We look for the share of Co replaced by Pt that brings the mean nearest-neighbour distance of Co (fcc) to 2.5412 Å. A deviation of 0.0200 Å is allowed. The method is PET-OMat-S, in UPET. We can run the calculation at 0, 12.5, 50, 87.5 and 100 % only.

At 50 %, the first run gives 2.6590 Å.

Too high, and one run gives no direction. A second run follows at 0 %. It gives 2.4863 Å.

Draw a straight line through the last two results. It meets the target near 16 %. So the next run is at 12.5 %, which gives 2.5416 Å.

That is close enough. The search took three runs.

Here are all the runs, in the order in which they were made.

```
share replaced (%)  mean nearest-neighbour distance (Å)
50                                               2.6590
0                                                2.4863
12.5                                             2.5416
```